Using HSE06@PBE in GPAW, I calculated the ionisation energy for one candidate at a time, to find which of 16 films that contain germanium reaches 9.67 eV within 0.20 eV. Before these calculations, the structures were relaxed with LDA. The table below lists the band gap of each candidate, as known from earlier calculations.

| candidate | crystal structure | film | band gap (eV) |
|---|---|---|---|
| GeSnTe2(010) | Cm | 6.4 Å | 0.6 |
| Cs2GeCl6(111) | Fm-3m | 11.4 Å | 3.6 |
| Zn2GeS4(101) | I-42m | 4.7 Å | 4.0 |
| GeO2(0001) | P3_121 | 11.2 Å | 5.0 |
| Si2Ge3Sn(010) | Imm2 | 12.0 Å, H-capped | 1.2 |
| Ge3N4(0001) | P6_3/m | 7.7 Å | 2.0 |
| MgGeO3(11-20) | R-3 | 7.4 Å | 4.5 |
| Ge2SiN4(010) | P2_1/m | 7.5 Å | 2.2 |
| Ge5Te4S(010) | Cm | 6.1 Å | 0.7 |
| SiGe(001) | Pmma | 16.5 Å, H-capped | 1.4 |
| SiGe4(100) | C2/m | 5.7 Å, H-capped | 2.4 |
| ZnGeN2(100) | Pna2_1 | 8.1 Å | 2.3 |
| SiGeSnN4(010) | P2_1/m | 7.8 Å | 1.3 |
| SiGeN2O(100) | P2_1 | 14.3 Å | 4.7 |
| SiGe3(10-10) | P6_3mc | 10.2 Å, H-capped | 1.5 |
| GeSnS2(010) | Cm | 7.7 Å | 1.2 |

The search was guided by a trend seen in earlier results for films that contain germanium, namely that a larger band gap mostly comes with a higher ionisation energy.

I began with Cs2GeCl6(111), whose ionisation energy came out as 7.51 eV. This value is too low. A larger band gap was called for, so I chose GeO2(0001), at 5.0 eV, which gave 9.65 eV. This crystal is therefore the one sought, found after two runs.